Target: a mean nearest-neighbour distance of 2.564 Å for Al2SbAs (Cm), tolerance 0.002 Å. Variable: biaxial strain in the (100) plane. Calculations: PET-OMat-S in UPET 0.3.1. The set of permitted settings is -1.6, -0.8, 0, +0.8 and +1.6 %. Runs outside this set are not possible.

Starting at 0 %, the calculation gives 2.551 Å.

The current value is too low. Since stretching a crystal usually moves its atoms apart, the next run uses +1.6 %. It gives 2.564 Å.

This satisfies the tolerance, so no further runs are needed. Total: two runs.